Calculations with PBEsol in the unnamed code are run on 12 crystals that contain molybdenum, one after the other, until one has a maximum zone-centre phonon frequency without LO shift of 997 cm⁻¹ within 20 cm⁻¹.

The table below lists the mean nearest-neighbour distance of each candidate from earlier calculations.

```
candidate    structure  mean nearest-neighbour distance (Å)
WMoO6           P4/mmm                               1.8951
Rh5Mo            P-62m                               2.6627
TiAl2Mo         I4/mmm                               2.7180
IrMo3            Pm-3n                               2.5430
V3MoN4           P-6m2                               2.0668
V6Mo               R-3                               2.5313
Co2Mo      cubic Laves                               2.4430
Nb2RuMo         P4/mmm                               2.7377
OsMo3            Pm-3n                               2.5438
WMoGeC            P3m1                               2.2928
Ta3Mo2            R-3m                               2.7382
AlCo2Mo         P4/mmm                               2.4732
```

Earlier data on crystals that contain molybdenum show a trend. A larger mean nearest-neighbour distance mostly comes with a lower maximum zone-centre phonon frequency without LO shift.

1. The search begins with TiAl2Mo. The calculated maximum zone-centre phonon frequency without LO shift is 347 cm⁻¹.
2. Too low. Next is WMoO6, whose mean nearest-neighbour distance is smaller at 1.8951 Å. The result is 993 cm⁻¹.

This is the crystal sought. The search ends after two runs.